### Biaxial strain in the (010) plane and the density of MgZnO2 (Cm)

For MgZnO2 (Cm), the aim is a density of 4.16 g/cm³ within 0.01 g/cm³, reached by varying the biaxial strain in the (010) plane. The runs use MACE-MPA-0 in MACE. Calculations are available only at the settings -1, 0, +1 and +2 %.

The opening run is made at 0 % and gives 4.11 g/cm³. Physical reasoning fixes the next step. The present value is too low, and stretching a crystal usually lowers its density, so the search continues with −1 %, giving 4.15 g/cm³. This is within the tolerance, and the search ends after two runs.